Finding a crystal of the required maximum zone-centre phonon frequency without LO shift among crystals that contain bromine

Runs with PBE in CP2K 2026.2 are made on 10 crystals that contain bromine, one candidate at a time, to find one with a maximum zone-centre phonon frequency without LO shift of 194.8 cm⁻¹ to within 10.0 cm⁻¹.

Earlier calculations give the following values of mean nearest-neighbour distance for the candidates.

| candidate | structure | mean nearest-neighbour distance (Å) |
|---|---|---|
| Ti2BrN | P-6m2 | 2.331 |
| CuBr | zinc blende | 2.485 |
| Ag4Br3Cl | Pm-3m | 2.889 |
| KAgPdBr4 | Pmmm | 2.715 |
| CsTlBrCl | P4mm | 3.230 |
| LiBr | wurtzite | 2.562 |
| LiCuHBr | R3m | 1.955 |
| CsPbBr3 | cubic perovskite | 3.266 |
| LiCuIBr | R3m | 2.566 |
| Tl3I2Br | P-6m2 | 3.494 |

Among crystals that contain bromine, a larger mean nearest-neighbour distance has mostly gone with a lower maximum zone-centre phonon frequency without LO shift in earlier results. The search uses this as a guide.

Starting with Ti2BrN: 392.3 cm⁻¹. Since that is too high, LiBr is run next for its larger mean nearest-neighbour distance (2.562 Å). It gives 330.8 cm⁻¹. By a linear estimate the target sits at a mean nearest-neighbour distance of about 3.073 Å, so the next candidate is CsTlBrCl, with 3.230 Å, the nearest of those left. Result: 110.0 cm⁻¹. Linear estimate from the last two results: a mean nearest-neighbour distance of about 2.973 Å. The closest remaining candidate is Ag4Br3Cl, at 2.889 Å, which gives 121.4 cm⁻¹. Since that is too low, KAgPdBr4 is run next for its smaller mean nearest-neighbour distance (2.715 Å). It gives 247.3 cm⁻¹. No match found over five runs. The search rule, taken with the results to date, points to a mean nearest-neighbour distance between 2.715 Å and 2.889 Å for the crystal we are after. None of the candidates not yet tried lies in that interval. The closest was KAgPdBr4, at 247.3 cm⁻¹.